Among 9 crystals of space group Pn-3m, I looked for one with an elastic constant C12 of 84.6 GPa to within 2.0 GPa. The calculations were done with r2SCAN in VASP 6.6.1, one candidate at a time.

From earlier calculations, the mean nearest-neighbour distance of each candidate is already known. Here they are:

| candidate | mean nearest-neighbour distance (Å) |
|---|---|
| Ag2O | 2.059 |
| Au2S | 2.285 |
| Cu2O | 1.843 |
| Cu2S | 2.126 |
| Cu2Se | 2.243 |
| In2O | 2.179 |
| Ag2Se | 2.444 |
| Ag2S | 2.332 |
| Au2O | 2.049 |

In earlier results for crystals of space group Pn-3m, the ones with a larger mean nearest-neighbour distance were mostly the ones whose elastic constant C12 was lower, and that guided the order of the search. The first calculation, for Cu2Se, gave 58.0 GPa. The result lies below the target. The next candidate was Ag2O, with a smaller mean nearest-neighbour distance of 2.059 Å, and it gave 83.5 GPa. That matches the target of 84.6 GPa within the tolerance, so this is the crystal I was looking for. It took two runs to find it.